Reaching a set ionisation energy in InAs (zinc blende) by varying the thickness of a film with (110) faces

The question is which thickness of a film with (110) faces gives InAs (zinc blende) an ionisation energy of 4.84 eV, to within 0.01 eV. I answered it with PBEsol calculations in GPAW 26.7.0. Runs are only available at 4.3, 8.6, 12.9 and 17.2 Å.

I started at 8.6 Å and got 4.92 eV.

Too high, but one run can't show which way to move. A second run at 17.2 Å: 4.84 eV. That is within the tolerance, so the search stops here.